# A search among sheets that contain phosphorus for a given electron affinity

Which of 12 sheets that contain phosphorus reaches an electron affinity of 3.4 eV within 0.1 eV? We answer this by calculating each candidate in turn with HSE06 in VASP 6.6.1. A relaxation with PBE precedes these calculations and fixes the structures.

The following table collects the band gap of the candidates, taken from earlier calculations.

```
candidate  band gap (eV)
GaP                2.234
MnPS3              1.969
Si2GeP3            2.516
P2SeS2             3.234
GeP                2.341
PI3                2.685
B4PN3              3.802
SiP                2.650
FePTe3             1.152
BP                 1.399
B4P3N              2.185
P2Te2S             1.055
```

The search draws on earlier results for sheets that contain phosphorus, in which the electron affinity is mostly smaller where the band gap is larger.

Our first calculation, on P2Te2S, returns 3.7 eV. Too high. The next candidate, BP, has a larger band gap (1.399 eV) and yields 4.0 eV. The result for BP moves away from the target, against the rule of thumb, so the band gap is not all that counts. The search goes on. Since the value lies above the target, we choose a larger band gap and calculate B4P3N (2.185 eV), which gives 3.5 eV. It is the crystal the search is after, so no further candidate is checked.